## Finding the biaxial strain in the (001) plane at which Cd4Te2SeS (Pm) reaches a target strain normal to the plane

At which biaxial strain in the (001) plane the strain normal to the plane of Cd4Te2SeS (Pm) comes to 1.62 %, within 0.30 %, is settled here by calculations with PBEsol in VASP. Within this work, runs are possible at -3, -1.5, +1.5 and +3 % and at no other settings.

First, +3 % is tried, giving −3.25 %.

It is known that a crystal that is stretched in a plane usually gets thinner across it. With the present value too low, the next run therefore uses +1.5 %, which yields −1.71 %.

Linear estimation from the last two runs gives about −1.7 %. Of the available settings, −1.5 % lies nearest, and it yields 1.66 %.

Since this result is close enough to the target of 1.62 %, the search ends.

In the table below, the runs described above appear in the order in which they were carried out.

\begin{tabular}{lr}
\hline
strain (\%) & normal strain (\%) \\
\hline
3 & -3.25 \\
1.5 & -1.71 \\
-1.5 & 1.66 \\
\hline
\end{tabular}